This section determines the biaxial strain in the (100) plane required for Ta2O5 (Cmmm) to reach a mean nearest-neighbour distance of 1.9364 Å within 0.0005 Å. All runs were performed in GPAW 26.7.0 at the r2SCAN level. The runs are restricted to the settings -0.5, 0, +0.5 and +1 %.

The first run, at -0.5 %, gave 1.9296 Å. It is known that stretching a crystal usually moves its atoms apart. Because the current value is too low, 0 % was chosen next, and it yielded 1.9330 Å. A straight line through the last two runs reaches the target at about +0.50 %. The nearest available setting, +0.5 %, gave 1.9365 Å. The target of 1.9364 Å is thereby met within the tolerance, and the search was stopped.